Calculations with PW91, run in SIESTA 5.4.2, can tell us at which pressure the lattice parameter b of Ag4Bi (Ccce) comes to 15.423 Å, within a tolerance of 0.007 Å. Only the following settings can be computed: 0, 0.5, 1 and 1.5 GPa.

The search opens at 0 GPa, with a result of 15.467 Å. The value so far is too high. Since pressure usually shortens the lattice parameters, the next setting to try is 1 GPa, on the side this points to. It gives 15.372 Å. Drawing a straight line through the two most recent results points to about 0.46 GPa. We take the closest setting, 0.5 GPa, and get 15.419 Å. The target of 15.423 Å has now been reached closely enough, and the search finishes after three runs.